## On the biaxial strain in the (001) plane at which Al6As5P (Pm) attains a set band gap

At which biaxial strain in the (001) plane does the band gap of Al6As5P (Pm) come to 1.994 eV, within 0.030 eV? Calculations with HSE06@PBE, run in GPAW, are used to answer this. Structures were relaxed beforehand with r2SCAN, not with the method used here. The available settings are limited to -4.5, -3, -1.5 and 0 %.

At −1.5 %, the first result is 1.884 eV.

This is too low. With one run, the direction is not yet known, so a second run is made at −3 %, giving 1.713 eV.

A straight line through the two latest results meets the target at about −0.5 %. The setting 0 % is taken as nearest and gives 2.007 eV.

The target is reached within the tolerance, and the search is stopped.